I am searching for the pressure that brings the change in volume per atom of Co2Pt3Si10 (I4/mmm) to -3.2 %, within 0.2 %. Each run is a PET-MAD-S 1.6 calculation in UPET. For this, I am restricted to runs at 1.5, 3, 4.5 and 6 GPa.

I started at 3 GPa and got -1.9 %. Above target. One run is not enough to choose a direction, so next is 1.5 GPa, giving -1.0 %. The linear estimate from the last two runs is about 5.2 GPa. I used 4.5 GPa, the closest setting, and got -2.7 %. By a straight line through the last two results, the target lies at about 5.4 GPa. I ran the nearest setting, 6 GPa, and got -3.6 %. I have to stop without a match. The target of -3.2 % falls between the results for 4.5 GPa and 6 GPa, and no setting lies between those two. Neither result is close enough. 6 GPa comes nearest, at -3.6 %. Interpolating linearly, the target would be reached at about 5.3 GPa.

For the record, these are all the runs in the order they were made.

| pressure (GPa) | change in volume (%) |
|---|---|
| 3 | -1.9 |
| 1.5 | -1.0 |
| 4.5 | -2.7 |
| 6 | -3.6 |